This page tracks a search among 8 crystals that contain indium. The goal is a minimum direct gap of 0.79 eV, give or take 0.05 eV. Candidates are calculated one by one with WC in GPAW. For each candidate, the formation energy is known from earlier calculations. The table lists these values.

```
candidate,structure,formation energy (eV/atom)
GaInO3,P6_3/mmc,-1.77
InAlN2,P3m1,-0.62
KInSe2,P-4m2,-0.77
InP,zinc blende,-0.22
In3AsP2,I-4m2,-0.21
In2CdTe4,I-4,-0.32
ScInN2,P3m1,-0.86
GaInN2,P3m1,-0.19
```

In earlier results for crystals that contain indium, candidates whose formation energy is higher mostly have a minimum direct gap that is smaller. We rely on this when choosing.

We start with InAlN2. The result is 0.93 eV.

Above target. The next choice is In2CdTe4, with a higher formation energy of −0.32 eV/atom. Its result is 0.77 eV.

This crystal meets the target of 0.79 eV within the tolerance. We stop here, after two runs.